Finding the biaxial strain in the (100) plane that gives Al2In3As5 (Cm) the wanted volume per atom

For Al2In3As5 (Cm), I searched for the biaxial strain in the (100) plane that gives a volume per atom of 27.520 Å³, within 0.080 Å³. The runs used PBE in VASP 6.6.1. Any run would have to use one of -1.5, 0, +1.5 and +3 %.

The first run, at 0 %, gives 26.959 Å³. Right now the value is too low. Since stretching a crystal usually gives it more volume, I moved to +3 %. The value there is 28.056 Å³.

A linear estimate through the last two runs points to about +1.5 %. +1.5 % is the nearest setting available, and it gives 27.500 Å³. This one is within the tolerance. The search is finished.